**The biaxial strain in the (0001) plane required for a target in-plane stress in AlGaIn2Sb4 (P3m1)**

We sought the biaxial strain in the (0001) plane at which the in-plane stress of AlGaIn2Sb4 (P3m1) reaches 2.29 GPa within 0.20 GPa, using PBEsol calculations in the unnamed plane-wave code. Calculations are available only at the following settings: -2.4, -1.2, +1.2 and +2.4 %.

The first run, at −1.2 %, gives −1.27 GPa. Because more stretching needs more tensile stress, a value that is too low indicates on which side the target lies. The next run was therefore made at +2.4 % and yielded 2.20 GPa. The result is within the tolerance, so no further runs were required.